### Determination of the strain along [010] under uniaxial stress at which MnCdTe2 (Cm) attains a target volume per atom

The aim is to find the strain along [010] under uniaxial stress at which the volume per atom of MnCdTe2 (Cm) equals 31.801 Å³ to within 0.010 Å³. Calculations were performed with PBEsol in VASP. Within this data set, the setting takes the values 0, +1.2, +2.4 and +3.6 % only.

Starting at 0 %, the calculation gives 31.709 Å³. Because stretching a crystal usually gives it more volume and the present value is too low, setting +1.2 % was taken next. It gave 31.804 Å³.

This value lies within the tolerance of the target, and the search stops here. Interpolation between the runs places exactly 31.801 Å³ at about +1.16 %.